Target: a volume per atom of 12.028 Å³ within 0.500 Å³. Candidates: 12 crystals that contain lutetium. Calculations: LDA, VASP, one at a time.

The table gives the known mean atomic mass of each candidate.

| candidate | mean atomic mass (u) |
|---|---|
| Ba2LuNbO6 (P4/mmm) | 63.85 |
| NaLuS2 (R-3m) | 65.52 |
| LaLuMgO4 (I4mm) | 57.45 |
| Cs2LiLuCl6 (R-3m) | 66.04 |
| LuAlO3 (R32) | 49.99 |
| LuYGaN3 (P3m1) | 62.60 |
| LuCoTeSe (P3m1) | 110.12 |
| La2LuNbO7 (Ama2) | 59.79 |
| Lu2GaInO6 (P-3m1) | 63.05 |
| Lu2YGaO6 (P-6m2) | 60.46 |
| Lu2ScGaSe6 (P-6m2) | 93.84 |
| Lu2SiGe (Pmn2_1) | 112.66 |

Earlier results for crystals that contain lutetium show that those with a higher mean atomic mass mostly have a larger volume per atom. This guides the choice among the candidates. The first candidate is Lu2YGaO6. Its volume per atom: 12.978 Å³. The result exceeds the target. Next: LaLuMgO4, whose mean atomic mass is lower (57.45 u). Result: 12.041 Å³. The result matches the target 12.028 Å³, so this is the crystal looked for. The search stops after two runs.